# Solving for biaxial strain in the (001) plane: the density of Al4Cu4PdSn (Cm)

At which biaxial strain in the (001) plane does the density of Al4Cu4PdSn (Cm) reach 6.320 g/cm³, within 0.004 g/cm³? PET-OMat-S calculations in UPET 0.3.1 answer this. Runs are possible at 0, +0.5, +1 and +1.5 %, and at no other setting.

The search begins at 0 %, which gives 6.379 g/cm³.

We know that stretching a crystal usually lowers its density. With the current value too high, this points to +0.5 %, which yields 6.351 g/cm³.

Through the last two results, a straight line hits the target near +1.05 %. At +1 %, the nearest setting we can use, we get 6.322 g/cm³.

This matches the target 6.320 g/cm³ within the tolerance, so no further run is needed. The search uses three runs.